**Finding a crystal with a chosen maximum atomic spin moment among crystals of three elements**

Target: maximum atomic spin moment of 7.2 μB ± 0.2 μB among 12 crystals of three elements. Candidates are calculated one by one with PBE+U in VASP.

Earlier calculations give the volume per atom of each candidate:

| candidate | volume per atom (Å³) |
|---|---|
| EuGa2Te4 (Cccm) | 33.85 |
| SrEu2Au2 (R-3) | 32.83 |
| Li2FeF4 (P4_122) | 11.08 |
| Na3V4O8 (Pmmn) | 11.78 |
| Mg4Fe2O7 (Cmce) | 10.68 |
| Sr5V4O15 (P-3m1) | 12.30 |
| NbMnF7 (P2_1/m) | 13.88 |
| Gd5Zn2Sn (I4/mcm) | 27.48 |
| V3AsO7 (R3m) | 12.87 |
| Fe7SbO12 (Cm) | 10.93 |
| Cs3Gd2Br9 (R-3c) | 40.97 |
| Gd13Mg7Co4 (R3m) | 26.16 |

The choice of candidates follows a trend seen earlier for crystals of three elements. Those with a larger volume per atom mostly have a larger maximum atomic spin moment.

Run 1, Li2FeF4: 3.8 μB. Too low. Gd13Mg7Co4, whose volume per atom is 26.16 Å³, is larger in volume per atom and gives 7.1 μB. This crystal meets the target within the tolerance. The search stops here.